Setting the lattice parameter a of HgTe (zinc blende) through the choice of pressure

Which pressure gives HgTe (zinc blende) a lattice parameter a of 6.391 Å, within 0.008 Å? Runs with SCAN in GPAW settle it. Runs can be done only at 0, 1, 2 and 4 GPa.

Starting point: 0 GPa, giving 6.486 Å. So far the result is too high, and pressure usually shortens the lattice parameters. The search therefore moves to 1 GPa and obtains 6.436 Å. A straight line through the last two results points to roughly 1.9 GPa. We take 2 GPa, the nearest setting available, and get 6.392 Å. That meets the target 6.391 Å within the tolerance. Search complete after three runs.